### Finding the biaxial strain in the (001) plane that gives TaCo6Mo (P4/mmm) a chosen density

We want the biaxial strain in the (001) plane that brings the density of TaCo6Mo (P4/mmm) to 10.701 g/cm³, to within 0.020 g/cm³. Calculations with MACE-MPA-0 in MACE are used to find it. Runs are limited to 0, +1.5, +3 and +4.5 %, and no other setting can be chosen.

The first run, at 0 %, gives 11.004 g/cm³. So far the result is too high, and stretching a crystal usually lowers its density. The search therefore moves to +1.5 %, on the side that corrects this, and obtains 10.845 g/cm³. Fitting a straight line to the last two runs places the target at about +2.9 %. We take +3 %, the nearest available setting, which yields 10.711 g/cm³. The result is within the tolerance, which ends the search.